The question is which of 11 crystals of space group P3m1 has a band gap of 0.92 eV, within 0.20 eV. The band gap is calculated with HSE06 in VASP 6.6.1, one candidate at a time. Before these calculations, all structures had been relaxed with PBE.

The mean atomic masses of all candidates are known in advance. They are shown below.

| candidate | mean atomic mass (u) |
|---|---|
| Y3Sc2InN6 | 46 |
| ScAlBN3 | 21 |
| Cd4Hg2Te5S | 127 |
| Ga3InAsN3 | 55 |
| Cd2HgTe2Se | 127 |
| Ba2SrTi3O9 | 43 |
| AlB3N4 | 14 |
| ZnBe2Cd3Se5S | 71 |
| GaAl3N4 | 26 |
| CdPbS2 | 96 |
| YbMg2BiSb | 110 |

The choice of candidate relies on earlier results for crystals of space group P3m1. In those results, the band gap is mostly smaller where the mean atomic mass is higher.

Candidate one is Ga3InAsN3. Its calculated band gap is 0.00 eV. This is too low. So a crystal with a lower mean atomic mass is next: GaAl3N4, with 26 u. It gives 4.51 eV. The last two results, joined by a straight line, suggest a mean atomic mass of about 49 u. Y3Sc2InN6 is nearest among those left, at 46 u. It gives 1.46 eV. The search ends here without a match. Based on the results so far and the rule that guided the search, the wanted crystal should have a mean atomic mass between 46 u and 55 u. None of the untried candidates falls in that range. The closest result was that of Y3Sc2InN6, at 1.46 eV.